We want to find, among 17 crystals of space group P-4m2 that contain arsenic, a crystal with a volume per atom of 24.139 Å³, allowing 0.600 Å³ either way. The volume per atom is calculated one candidate after another with PBEsol in VASP 6.6.1. Each candidate is listed below together with its mean atomic mass, which is known beforehand.

```
candidate    mean atomic mass (u)
GaIn3Sb2As2                 100.9
AlGa2InAs4                   72.6
In2AsN                       79.6
Al2GaIn3As6                  76.5
In2BiAs                     128.4
TaAsO4                       53.3
In4As3P                      89.4
In3CuAs2Se2                  89.5
Al3GaSb2As2                  68.0
NbAlTlAs2                    94.8
Al2Ga2SbAs3                  67.5
Li2ZnCdAs2                   56.9
Al2BiAs                      84.5
Ga2BiAs                     105.8
Mn2AgPdAs2                   79.0
B2BiAs                       76.4
CdSnAs2                      95.2
```

To guide the choice, we use what earlier results for crystals of space group P-4m2 that contain arsenic show, namely that a higher mean atomic mass usually comes with a larger volume per atom. We start with Al3GaSb2As2, for which the calculation gives 25.815 Å³. The value lies above the target, so the next candidate should have a lower mean atomic mass. We take Al2Ga2SbAs3, with 67.5 u, and obtain 24.346 Å³. With this result the search ends, since the crystal matches the target of 24.139 Å³.